# Tuning the effective electron mass of Ga3InS4 (P3m1): a search over biaxial strain in the (0001) plane

The effective electron mass of Ga3InS4 (P3m1) is calculated at several values of biaxial strain in the (0001) plane with vdW-DF-cx in SIESTA, until it reaches 0.170 mₑ to within 0.005 mₑ. All structures used here had previously been relaxed with r2SCAN+D3(BJ). Calculations are available only at -1, 0, +1 and +2 %.

The first run, at +1 %, gives 0.179 mₑ.

This is too high, and a single run does not show which way to move, so a second run is made at +2 %. It gives 0.167 mₑ.

This lies within the tolerance, so the search ends here.

An interpolation between the runs puts the point of exactly 0.170 mₑ at roughly +1.75 %.